Here we look for the pressure at which the minimum direct gap of HfSn3O8 (P-42m) equals 3.59 eV, within 0.01 eV, based on HSE06@PBE calculations in GPAW 26.7.0. Before these calculations, all structures had been relaxed with r2SCAN. Runs are available only at the following settings: 0, 2, 4 and 6 GPa.

The first run, at 0 GPa, gives 3.39 eV. Since the first value, taken at one end of the available settings, was too low, the remaining candidates all lie on a single side. Next comes 2 GPa, and it gives 3.46 eV.

Drawing a straight line through the last two results puts the target near 5.7 GPa. The closest setting on offer is 6 GPa, and it gives 3.59 eV. The result lies within the tolerance, and the search is finished.